At what biaxial strain in the (110) plane does Ge (diamond) reach a maximum zone-centre phonon frequency without LO shift of 224.58 cm⁻¹, within 0.60 cm⁻¹? I worked it out with GFN1-xTB calculations in tblite 0.8.0. My runs are limited to -1.5, 0, +1.5 and +3 %, with nothing in between.

I started at 0 % and got 227.86 cm⁻¹. This is above the target, but one run isn't enough to know where to go, so the second run was at -1.5 %, giving 236.90 cm⁻¹. The change moved away from the target, so the next run was at +1.5 %, in the other direction, which gives 226.16 cm⁻¹. That step went the right way but not far enough, so I went further, to +3 %. It gives 224.25 cm⁻¹. That falls inside the tolerance, and the search took four runs in total. Between the runs, an interpolation puts exactly 224.58 cm⁻¹ at about +2.74 %.